The question here is at which biaxial strain in the (010) plane the density of Al2GaInO6 (Cm) reaches 4.76 g/cm³, within 0.02 g/cm³, and we answer it with PET-OMat-S calculations in UPET 0.3.1. We're limited here, because the only settings available for a run are -3, -1.5, 0, +1.5 and +3 %.

We start at 0 %, which gives 4.98 g/cm³. The value so far is too high, and since stretching a crystal usually lowers its density, the next setting to try is +1.5 %, which gives 4.87 g/cm³. The linear estimate from the last two runs is about +3.0 %. We take +3 %, as close as we can get, which gives 4.76 g/cm³. That is close enough, and with three runs made the search is finished.